Calculations with PET-MAD-S 1.6 in UPET are used to locate the share of Hf replaced by Zr at which Hf4NbC3N2 (Imm2) has a bulk modulus of 233.9 GPa, within 0.4 GPa. Calculations are available only at 25, 50, 75 and 100 %.

A first calculation at 25 % yields 227.3 GPa.

A value that is too low at the extreme setting of the range leaves only one direction open. The search continued with 50 % and obtained 229.3 GPa.

The last step went in the right direction but not far enough, so the next run is made further on, at 75 %. It gives 233.7 GPa.

With this result inside the tolerance, the search is complete.